Which of these 10 antimony-doped crystals that contain germanium reaches a change in volume per atom of 2.11 %, to within 0.10 %? To find out, we run PBE calculations in VASP 6.6.1, one crystal after another. The table below lists the distance to the site's neighbours of each candidate, taken from earlier calculations.

\begin{tabular}{lrrr}
\hline
candidate & crystal structure & defect & mean distance to neighbours (Å) \\
\hline
SiGe3O8 & Cmmm & Sb-doped, cell of 48 atoms & 2.006 \\
HfGeSn2N4 & Cm & Sb-doped, cell of 32 atoms & 2.130 \\
Si13Ge3 & R3m & Sb-doped, cell of 32 atoms & 2.594 \\
Si3Ge & R-3m & Sb-doped, cell of 32 atoms & 2.584 \\
W2MoSi4Ge2 & Cm & Sb-doped, cell of 27 atoms & 2.750 \\
WSiGe & I4mm & Sb-doped, cell of 27 atoms & 2.761 \\
GeSnO4 & Cmmm & Sb-doped, cell of 24 atoms & 2.048 \\
Mg2SiGeO6 & R3 & Sb-doped, cell of 40 atoms & 2.116 \\
Si3GeO8 & Immm & Sb-doped, cell of 48 atoms & 2.047 \\
Si6GeC & P3m1 & Sb-doped, cell of 32 atoms & 2.569 \\
\hline
\end{tabular}

Earlier results for antimony-doped crystals that contain germanium show that those with a larger distance to the site's neighbours mostly have a smaller change in volume per atom. This guides which candidate to try next. We start with Sb-doped Mg2SiGeO6, which gives 2.70 %. We need to come down, so we try Sb-doped HfGeSn2N4, whose distance to the site's neighbours of 2.130 Å is larger. The calculation gives 2.88 %. For Sb-doped HfGeSn2N4, the value went the wrong way despite the rule of thumb. The distance to the site's neighbours does not tell the whole story. We need to come down, so we try Sb-doped Si6GeC, whose distance to the site's neighbours of 2.569 Å is larger. The calculation gives 2.54 %. Above target. Going to a larger distance to the site's neighbours, we calculate Sb-doped W2MoSi4Ge2 (2.750 Å) and get 2.11 %. Since the value is within the tolerance, this is the crystal the search was meant to find.